This section searches 8 crystals that contain lead for an effective hole mass of 0.255 mₑ within 0.010 mₑ. Each candidate is calculated in turn with rev-vdW-DF2 in CP2K. For each candidate, the band gap is already known from earlier calculations:

| candidate | structure | band gap (eV) |
|---|---|---|
| HfTiPb2O6 | I4mm | 2.26 |
| PbBrCl | Cmmm | 2.68 |
| Pb2Bi2Se5 | P-3m1 | 0.33 |
| PbTiO3 | cubic perovskite | 1.64 |
| ZrTiPb2O6 | P4mm | 2.53 |
| TaPb2BiO6 | C2/m | 1.80 |
| CdPb4Te4Se | R3m | 0.62 |
| BaPbO2 | Pma2 | 1.72 |

Earlier results establish a rule that holds for crystals that contain lead: the band gap and the effective hole mass mostly rise together. This rule steers the search.

The first candidate is HfTiPb2O6, and its effective hole mass comes out as 0.484 mₑ. The result is too high. A smaller band gap points to PbTiO3, with 1.64 eV, and the calculation gives 0.439 mₑ. Since the result is too high, the next candidate has a smaller band gap. We choose CdPb4Te4Se (0.62 eV) and obtain 0.261 mₑ. CdPb4Te4Se meets the target with 0.261 mₑ, after three runs.